## On the choice of share of Ni replaced by Pd that gives NiGe (Pnma) a desired volume per atom

Calculations with PBEsol in the unnamed code are used to determine the share of Ni replaced by Pd at which NiGe (Pnma) attains a volume per atom of 15.17 Å³, to within 0.10 Å³. The search is confined to the settings 0, 25, 50, 75 and 100 %, since these are the only ones at which a run can be made.

The first run, at 50 %, gives 14.54 Å³. Being too low, this calls for a change of setting, but its direction cannot be told from one run. A second run at 75 % gives 15.20 Å³. This lies within the tolerance, and the search ends here. An interpolation between the runs places the point of exactly 15.17 Å³ at about 73.9 %.